The question is which thickness of a film with (111) faces brings the ionisation energy of Ca2OsH6 (Fm-3m) to 5.080 eV, within 0.005 eV. It is answered with PBE0@PBE in GPAW. The crystal structures were relaxed with PBEsol before these calculations. Values are available at 4.1, 8.3, 12.4 and 16.5 Å. Other settings have no entries.

Run 1 is at 16.5 Å. The result is 5.102 eV.
At the end setting of the first run, the value was too high. So the search can only move one way. 8.3 Å comes next, with a result of 5.080 eV.
The result is within the tolerance, so no further run is needed.